# Locating the biaxial strain in the (0001) plane at which Zr2W2C3 (R3m) reaches a target density

This section describes a search: at which biaxial strain in the (0001) plane does the density of Zr2W2C3 (R3m) come to 11.246 g/cm³, within 0.010 g/cm³? The calculations were done with PBEsol, using the unnamed code. For this question the available settings are -0.5, 0, +0.5 and +1 %. Intermediate values cannot be run.

We start at 0 % and obtain 11.182 g/cm³. The result so far is too low, and stretching a crystal usually lowers its density. On that basis the search continues with −0.5 %, which returns 11.251 g/cm³.

That is close enough to the target of 11.246 g/cm³, and the search stops after two runs. If we interpolate between the runs, the setting for exactly 11.246 g/cm³ comes out at about −0.464 %.